We have 15 crystals that contain hafnium. We want one with a band gap of 0.719 eV, give or take 0.040 eV. Each candidate is calculated in turn, using optB88-vdW in CP2K. The crystal structures were relaxed beforehand, with r2SCAN+D3(BJ). Below is the known mean atomic mass of each candidate.

| candidate | structure | mean atomic mass (u) |
|---|---|---|
| ZrHf2Se4S2 | Cm | 92 |
| HfTe2 | CdI2 type | 145 |
| ZrHf2Te3Se2S | Cm | 113 |
| HfSn2SeS5 | P3m1 | 73 |
| HfS2 | CdI2 type | 81 |
| HfSnS4 | P-3m1 | 71 |
| ZrHf2SeS5 | P3m1 | 76 |
| ZrHf2TeSe4S | Cm | 103 |
| ZrHf2Te2S4 | C2/m | 92 |
| Zr2HfS6 | P-3m1 | 61 |
| ZrHf2TiSe8 | P2 | 94 |
| ZrHf2Se5S | Cm | 97 |
| HfWSe2S2 | Pm | 97 |
| Hf4Te5S3 | Cm | 121 |
| ZrHf2Te4SeS | Cm | 119 |

Among crystals that contain hafnium, a higher mean atomic mass mostly goes with a smaller band gap. This guides our choice.

Candidate one is HfSnS4, with a result of 1.079 eV. Too high, so the next pick has a higher mean atomic mass. That is ZrHf2Se4S2, at 92 u, and it comes out at 0.680 eV. So this is the crystal that matches the target of 0.719 eV. The search ends.